This part of the report searches for the strain along [010] under uniaxial stress that gives Co2NiRh (Pmm2) a Fermi velocity of 2.62 ×10⁵ m/s, within 0.01 ×10⁵ m/s, based on calculations with PBEsol in FLEUR. All calculations were done on structures that had previously been relaxed with PBE. Only the settings -2.4, -1.2, 0, +1.2 and +2.4 % were available for the runs.

The first run, at +1.2 %, gives 2.69 ×10⁵ m/s. Because the value is too high and the direction is not yet known, the next run was made at -1.2 %, and it gives 2.64 ×10⁵ m/s. Drawing a straight line through the last two results, the target would be reached at about -2.2 %. The closest setting available is -2.4 %, and it gives 2.62 ×10⁵ m/s. That is within the tolerance, so this run concluded the search.